## Picking from crystals that contain nickel the crystal closest to a target Fermi velocity

We look among 12 crystals that contain nickel for one whose Fermi velocity is 5.963 ×10⁵ m/s, to within 0.100 ×10⁵ m/s. Each candidate is calculated separately with PBE in VASP. Here is the volume per atom of each candidate, known from earlier calculations:

| candidate | structure | volume per atom (Å³) |
|---|---|---|
| Ni3Cu | R-3m | 11.126 |
| NiCuPt | P3m1 | 13.122 |
| NiCuAgBi | F-43m | 17.391 |
| TaNi2Si | P4mm | 12.887 |
| Ni2SbAs | P-6m2 | 16.115 |
| NiAg | WC type | 14.386 |
| FeNi | R-3m | 11.335 |
| NiH | rock salt | 6.445 |
| TaNi2Ru | P4/mmm | 13.217 |
| MnNi2Sn | Heusler | 13.903 |
| InNi2Bi | Immm | 17.742 |
| Ni3Cu | Cmmm | 11.230 |

Earlier results for crystals that contain nickel show that those with a larger volume per atom mostly have a higher Fermi velocity. That guides the choice here.

First candidate: Ni3Cu (Cmmm). Its Fermi velocity comes out at 2.734 ×10⁵ m/s. The value falls short. A larger volume per atom should help, so NiCuAgBi, at 17.391 Å³. It gives 5.968 ×10⁵ m/s. That matches the target of 5.963 ×10⁵ m/s, so this crystal is the one, found after two runs.